### Which of the crystals that contain gallium comes closest to a target electronic permittivity

Among 13 crystals that contain gallium, which one reaches an electronic permittivity of 2.40, within 0.20? Candidates are calculated one by one with PBEsol in VASP 6.6.1. Based on earlier calculations, the candidates have the following band gap:

```
candidate,structure,band gap (eV)
Cs2LiGaH6,P-3m1,1.48
AlGaIn2O6,P-6m2,1.79
Al4GaAs5,I-4,1.34
Sc2AlGaInN5,Imm2,1.38
Ga2O3,P3_121,1.68
GaInF6,R-3,4.43
GaBN2,P-4m2,3.01
Al2GaInP4,Pmm2,1.42
GaCuO2,P6_3/mmc,0.95
Al2GaInN4,P-42m,1.89
YGa2N3,I-4m2,1.05
Sc2GaIn3N6,C2/m,1.62
AlGa3H12,R-3m,0.58
```

To pick the next candidate, it helps that earlier results for crystals that contain gallium show the electronic permittivity mostly falling as the band gap rises: a larger band gap tends to mean a lower electronic permittivity. For AlGa3H12, the first candidate, the calculation gives 5.82. With the last result too high, AlGaIn2O6 follows (band gap 1.79 eV, which is larger), and it gives 4.23. Drawing a straight line through the last two points, the target sits near a band gap of 3.18 eV. The closest remaining candidate is GaBN2 at 3.01 eV, which gives 5.46. That moved away from the target for GaBN2, so the rule based on band gap clearly has limits. To bring the value down, GaInF6 is next, as its band gap is larger (4.43 eV). The result is 2.36. It falls within the tolerance, so the crystal has been found.